I looked for the biaxial strain in the (0001) plane at which Ti3Nb2W3N8 (P3m1) has a mean nearest-neighbour distance of 2.1761 Å, allowing 0.0010 Å either way, using PBEsol in VASP 6.6.1. Please keep in mind that the runs are restricted to 0, +1, +2 and +3 %.

I began at 0 %, which gave 2.1489 Å.

It is known that stretching a crystal usually moves its atoms apart. As the value was too low, the next run used +2 %, and the result was 2.1667 Å.

A linear estimate from the last two runs places the target at about +3.1 %. I ran the nearest available setting, +3 %, and obtained 2.1762 Å.

As this is within the tolerance, no further runs were needed. The search took three runs in total.